What biaxial strain in the (0001) plane gives ZnO (wurtzite) a longitudinal speed of sound of 5.637 km/s, within 0.010 km/s? PBEsol calculations in Quantum ESPRESSO provide the answer. The choice is limited to 0, +1.2, +2.4 and +3.6 %, since runs are possible only there.

At 0 %, the first run gives 5.904 km/s. At the first setting, which lies at one end of those available, the value is too high. It follows that the next candidate is +2.4 %. This run gives 5.752 km/s. A linear estimate from the last two runs puts the target near +4.2 %. The closest available setting is +3.6 %, which gives 5.634 km/s. This meets the target of 5.637 km/s within the tolerance after three runs.